Calculations with PW91 in GPAW 26.7.0 were performed for one candidate at a time, in order to identify among 14 crystals of two elements one whose minimum direct gap is 1.563 eV, within 0.200 eV. Relaxation of the crystal structures had been carried out with r2SCAN before these calculations. Each candidate's mean atomic mass, known beforehand, is shown below.

\begin{tabular}{lr}
\hline
candidate & mean atomic mass (u) \\
\hline
FeP2 (Pnnm) & 39.26 \\
AlSb (zinc blende) & 74.37 \\
CaCl2 (rutile) & 36.99 \\
InI (Cmcm) & 120.86 \\
SiO2 (P4\_12\_12) & 20.03 \\
SiO2 (fluorite) & 20.03 \\
SiC (P6\_3mc) & 20.05 \\
WO3 (P4/ncc) & 57.96 \\
SiO2 (P3\_221) & 20.03 \\
TlI (Cmcm) & 165.64 \\
Bi2Se3 (Pnma) & 130.97 \\
SnO2 (P6\_222) & 50.24 \\
GeO2 (P6\_222) & 34.88 \\
MgO (wurtzite) & 20.15 \\
\hline
\end{tabular}

Among crystals of two elements, a higher mean atomic mass has been found in earlier results to go mostly with a smaller minimum direct gap, and the choice of candidates was guided accordingly.

First, CaCl2 was calculated, yielding a minimum direct gap of 5.265 eV.

A crystal with a higher mean atomic mass was needed after this high value, and Bi2Se3, at 130.97 u, was calculated, giving 0.970 eV.

Drawing a straight line through the last two results gives a mean atomic mass of about 117.99 u. Calculation of InI, the nearest remaining candidate at 120.86 u, yielded 1.319 eV.

As the value fell short of the target, AlSb, whose mean atomic mass is lower at 74.37 u, was calculated next and gave 1.441 eV.

The result matches the target of 1.563 eV, and the search among the crystals was ended.